We seek, among 14 crystals that contain phosphorus, a crystal whose density is 4.666 g/cm³ to within 0.100 g/cm³. Each candidate is calculated in turn using PBE in CP2K. The table lists the known mean atomic mass of every candidate.

| candidate | structure | mean atomic mass (u) |
|---|---|---|
| Ga2B2Sb2AsP | Pm | 64 |
| Sc2PBr2Cl | Pmmm | 53 |
| AlP | WC type | 29 |
| Ga3BP4 | P-43m | 43 |
| Ga5InAs3P3 | P31m | 65 |
| Al3InP4 | P-43m | 40 |
| In2PN | P3m1 | 69 |
| Na2InAuP2 | P-4m2 | 70 |
| GaIn3AsP3 | Pmm2 | 73 |
| Al3As2P | Cm | 44 |
| Al6Ga2As7P | Cm | 54 |
| K4ZnP2 | R-3m | 41 |
| Ga4AsP3 | Cm | 56 |
| AlSb3As2P2 | Pm | 76 |

Earlier results for crystals that contain phosphorus show that those with a higher mean atomic mass mostly have a higher density. This guides the choice of the next candidate. Start with Ga3BP4. The result is 3.888 g/cm³. This is too low, so a crystal with a higher mean atomic mass is tried next: Al6Ga2As7P, whose mean atomic mass is 54 u. It gives 3.812 g/cm³. The result for Al6Ga2As7P moved away from the target, against the rule of thumb. The mean atomic mass is therefore not the only factor. The search continues. A value below the target calls for a higher mean atomic mass. The choice is Ga5InAs3P3, whose mean atomic mass is 65 u, and its result is 4.633 g/cm³. This crystal is the one sought, and the search ends.